At what thickness of a film with (100) faces does the density of states near the Fermi level of NbSiAs (P4/nmm) reach 0.42 states/eV per atom, within 0.02 states/eV per atom? Calculations with r2SCAN in VASP answer this question. The structures used here come from an earlier relaxation with PBEsol. The settings open to calculation are 3.5, 5.2, 7 and 8.7 Å.

We begin at 3.5 Å. The result is 0.74 states/eV per atom. With the first run at the edge of the range and its value too high, one side of the range is closed. The next run is at 7 Å. Its value is 0.53 states/eV per atom. The target is still ahead. The next setting, 8.7 Å, gives 0.43 states/eV per atom. This value is close enough to the target of 0.42 states/eV per atom. No further run is needed.